The aim is to find the strain along [001] under uniaxial stress giving NiPdPt2Si4 (Pm) a mean nearest-neighbour distance of 2.3934 Å, accurate to 0.0006 Å. Each run is a PBE calculation in VASP. We can run calculations at -1, 0, +1 and +2 % and at no other settings.

The first run, at +1 %, gives 2.3974 Å.

The current value is too high. It is known that stretching a crystal usually moves its atoms apart, so -1 % is the sensible next step. The run at -1 % gives 2.3901 Å.

A straight line through the last two runs reaches the target at about -0.1 %. The nearest available setting is 0 %, which gives 2.3938 Å.

This meets the target of 2.3934 Å within the tolerance, so no further runs are needed.